Calculations with r2SCAN in the unnamed code were made to find at which isotropic strain the volume per atom of SnTe (rock salt) would come to 31.3 Å³, with a tolerance of 0.1 Å³. Only the settings -1.5, -1, -0.5 and 0 % were open to calculation.

The first run, at 0 %, gave 32.3 Å³. So far the result had been too high. It is known that a stretched lattice has more volume per atom. The search therefore moved to -0.5 %, and this gave 31.8 Å³. A linear estimate from the last two runs placed the target near -1.00 %. The run was made at the nearest available setting, -1 %, and gave 31.3 Å³. Since the value was within the tolerance, the search concluded, having required three runs in all.